**Which of the crystals that contain lead has the required longitudinal speed of sound**

The task is to find a crystal with a longitudinal speed of sound of 5.9 km/s, within 0.1 km/s, among 8 crystals that contain lead. The longitudinal speed of sound of each candidate is computed separately with revTPSS in VASP.

From earlier calculations, the candidates have the following volume per atom:

| candidate | volume per atom (Å³) |
|---|---|
| PbS (rock salt) | 26.268 |
| PbZrO3 (cubic perovskite) | 14.473 |
| PbTe (rock salt) | 34.157 |
| CsPbBr3 (cubic perovskite) | 42.233 |
| SnPbTeS (P4/mmm) | 29.613 |
| PbTiO3 (cubic perovskite) | 12.324 |
| PbSe (rock salt) | 28.979 |
| HfPbO3 (cubic perovskite) | 14.056 |

The choice is guided by a trend seen in earlier results for crystals that contain lead: a larger volume per atom mostly comes with a lower longitudinal speed of sound.

For PbSe, the first candidate, the calculation gives 3.3 km/s. The result is below target, so a smaller volume per atom is called for. PbTiO3 has 12.324 Å³ and comes out at 6.3 km/s. Linear estimate from the last two points: a volume per atom of about 14.545 Å³. The closest remaining candidate is PbZrO3, at 14.473 Å³, which gives 5.9 km/s. The condition is satisfied, and the search is complete after three runs.